This search targets an electron mean free path at 300 K of 14.4 nm, within 0.1 nm, for In2Au (antifluorite), varying the biaxial strain in the (111) plane. All runs use r2SCAN in the unnamed plane-wave code. Runs can be performed at 0, +1, +2 and +3 %, and at no other setting.

Run 1 is made at +2 % and gives 13.5 nm.

This is below the target, and a single run does not show which way to go, so a second run is made at 0 %. It gives 15.0 nm.

The linear estimate from the last two runs is about +0.8 %. The run is made at +1 %, the nearest available setting, and gives 14.5 nm.

The deviation from the target is within the tolerance. The search therefore ends.